Goal: find among 9 crystals that contain aluminium a crystal whose bulk modulus is 77 GPa, within 4 GPa. Each candidate was calculated separately with PBE in VASP.

From earlier calculations we had the following values of formation energy for the candidates.

```
candidate         formation energy (eV/atom)
AlGaSe3 (R32)                         -0.581
AlGaSbAs (Pmm2)                       -0.256
GaAlAs2 (P4/mmm)                      -0.111
ScAlIn2N4 (Cm)                        -0.642
Al3InSb4 (P-43m)                      -0.148
Al2Ni (I4/mmm)                        -0.397
AlIn (P4/mmm)                          0.172
ScAl5N6 (P31m)                        -1.426
AlGa2As3 (Imm2)                       -0.391
```

Among crystals that contain aluminium, a higher formation energy had mostly gone with a lower bulk modulus in earlier results, and we chose candidates accordingly.

The first candidate was AlIn, and its bulk modulus came out as 47 GPa.

Too low. The next candidate, GaAlAs2, had a lower formation energy of -0.111 eV/atom and came out at 77 GPa.

It was within the tolerance, so this crystal was the one sought and the search stopped.